The task: find one of 10 crystals of space group P-43m whose band gap is 1.530 eV, within 0.080 eV. We calculate candidates one by one with HSE06 in VASP 6.6.1. We take the structures as relaxed with PBE. The mean atomic mass of every candidate is already known. The table lists it.

```json
[
  {"candidate": "GaAl3As4", "mean atomic mass (u)": 56},
  {"candidate": "MgZn3O4", "mean atomic mass (u)": 36},
  {"candidate": "NaLi4Tl3S4", "mean atomic mass (u)": 66},
  {"candidate": "SiC7", "mean atomic mass (u)": 14},
  {"candidate": "Al4AsP3", "mean atomic mass (u)": 34},
  {"candidate": "AlIn3P4", "mean atomic mass (u)": 62},
  {"candidate": "Si3Ge4Pb", "mean atomic mass (u)": 73},
  {"candidate": "Hf3SnC4", "mean atomic mass (u)": 88},
  {"candidate": "Y4P2Se3", "mean atomic mass (u)": 73},
  {"candidate": "Si5Sn3", "mean atomic mass (u)": 62}
]
```

Earlier data on crystals of space group P-43m show a trend. Those with a higher mean atomic mass mostly have a smaller band gap. We let this trend guide the search.

The search begins with Si3Ge4Pb, at a band gap of 0.355 eV.

This is too low. So we pick a crystal with a lower mean atomic mass: GaAl3As4, with 56 u. It gives 1.827 eV.

The result lies above the target. The next candidate needs a higher mean atomic mass. We take AlIn3P4 (62 u) and get 1.925 eV.

AlIn3P4 breaks the rule of thumb. Its result moves away from the target. The mean atomic mass alone does not decide. We continue. We need a lower value, so we move to a higher mean atomic mass. NaLi4Tl3S4 has 66 u and gives 1.488 eV.

This is the crystal we are looking for, so the search ends.